The mean nearest-neighbour distance across crystals of space group P-4m2 and a match to the target

To find which of 12 crystals of space group P-4m2 has a mean nearest-neighbour distance within 0.04 Å of 1.64 Å, I calculated the candidates in turn with PBEsol, using the unnamed plane-wave code.

The table below gives the mean atomic mass of each candidate, known before the search.

| candidate | mean atomic mass (u) |
|---|---|
| Ga3CuP2Se2 | 61.6 |
| Ni2SbBr | 79.8 |
| La2Pt2BiSb | 166.5 |
| Bi2SeCl2O | 97.3 |
| Hf2SiGeS2 | 87.0 |
| TaVO4 | 49.3 |
| Hf4SiGeSn2O16 | 54.5 |
| In2Ni2SnSb | 97.9 |
| Ga2PN | 46.1 |
| TaAlO4 | 45.3 |
| Y2I2NCl | 80.2 |
| TiSi3O8 | 21.7 |

For crystals of space group P-4m2, previous results suggest that a higher mean atomic mass tends to mean a larger mean nearest-neighbour distance, and I picked candidates accordingly.

The first candidate was Hf2SiGeS2. Its mean nearest-neighbour distance is 2.60 Å.

That was too high. I tried TaAlO4 next, with a mean atomic mass of 45.3 u, which is lower, and found 1.91 Å.

A straight line through the last two results puts the target at a mean atomic mass of about 29.0 u. Of the crystals left, TiSi3O8 comes nearest (21.7 u), and it gave 1.63 Å.

That makes this the crystal I was after, matching 1.64 Å closely enough.